**Protocol: finding a chosen effective hole mass within a set of single layers**

The task is to find, among 9 single layers, one with an effective hole mass of 1.2 mₑ ± 0.1 mₑ. Candidates are calculated one after another with GLLB-SC in GPAW 26.7.0. Lattice and atomic positions were taken from an earlier relaxation carried out with LDA. Earlier calculations give the band gap for every candidate, as the following table shows.

```
candidate    band gap (eV)
PtSnSe4              1.480
GaIn3Se3S            2.555
PtSnS4               2.125
TiPbBr6              2.428
Pt2Sn2Se5S3          1.369
Ga4N3Cl3             4.530
Ba2GeSnSe4           0.771
SnSe                 1.227
Ba2GeSnTe4           0.725
```

In earlier results for single layers, those with a larger band gap mostly also had a larger effective hole mass. This trend is used to decide which candidate to try next.

The first candidate is PtSnS4, with an effective hole mass of 0.5 mₑ. The result lies below the target, which points to a larger band gap. The next candidate is TiPbBr6, with 2.428 eV, and it gives 1.2 mₑ. With this the search is complete. This crystal meets the target of 1.2 mₑ within the tolerance.